### Selection from crystals of space group R3 that contain oxygen on the basis of band gap

Among 10 crystals of space group R3 that contain oxygen, the one with a band gap of 3.506 eV, within 0.100 eV, was sought. The band gap was calculated for one candidate at a time at the r2SCAN level with VASP. The crystal structures had been relaxed beforehand with LDA.

Values of the mean atomic mass, available for all candidates beforehand, are collected below.

| candidate | mean atomic mass (u) |
|---|---|
| Mg2TiGeO6 | 27 |
| Sc2TiGeO6 | 31 |
| Sc3GaO6 | 30 |
| Li7TaO6 | 23 |
| GaIn3O6 | 51 |
| HfTiFe2O6 | 43 |
| Mg2HfGeO6 | 40 |
| MgSnBi2O6 | 66 |
| LaScAlInO6 | 42 |
| Mg2ZrGeO6 | 31 |

For crystals of space group R3 that contain oxygen, earlier results indicate that the band gap is mostly smaller when the mean atomic mass is higher. This relation was applied in selecting the candidates.

A value of 4.920 eV was obtained for the first candidate, Mg2ZrGeO6.

Since the value exceeded the target, LaScAlInO6, with a higher mean atomic mass of 42 u, was calculated next, yielding 3.599 eV.

Agreement within the tolerance was thereby obtained, and the search among the crystals was ended after two runs.